For CdO (zinc blende), we look for the share of Cd replaced by Mg that gives a lattice parameter a of 5.0357 Å (within 0.0200 Å). Calculations with PBEsol in GPAW will tell us. Runs are possible at 0, 25, 50, 75 and 100 %, and at no other setting.

First try: 25 %. This gives 4.9246 Å. We are too low, and one point says nothing about the slope. Next we run at 0 %, and get 5.0479 Å.

That is within the tolerance, so the search ends. Between the runs, interpolation places exactly 5.0357 Å near 2.5 %.